The goal is a lattice parameter c of 5.637 Å for Ti3WO8 (C222), give or take 0.009 Å. The question is what share of Ti replaced by Hf gets there. We use PBEsol calculations in VASP to find out. Runs were possible at a fixed set of settings only. These were 0, 33.3, 66.7 and 100 %.

We start at 66.7 %. The result is 5.551 Å. That is too low. One run does not show which way to go, so we try 33.3 %. It gives 5.479 Å. That step went the wrong way. So we try 100 %, on the other side. It gives 5.632 Å. The value is within the tolerance. No further runs are needed.